This search fixes the share of Pt replaced by Rh for which Pt (fcc) reaches a longitudinal speed of sound of 3.77 km/s, give or take 0.10 km/s. Calculations: PET-OMAD-S, UPET. We can run the calculations only at 0, 25, 50, 75 and 100 %.

We start at 75 % and get 5.82 km/s.

That is too high, and one run does not show which way to go. A second run at 100 % gives 6.36 km/s.

After a step the wrong way, we try the other side at 50 %, which gives 5.08 km/s.

We continue in the same direction, to 0 %, since the last step falls short. Result: 3.83 km/s.

That lies close enough to 3.77 km/s, and the search ends after four runs.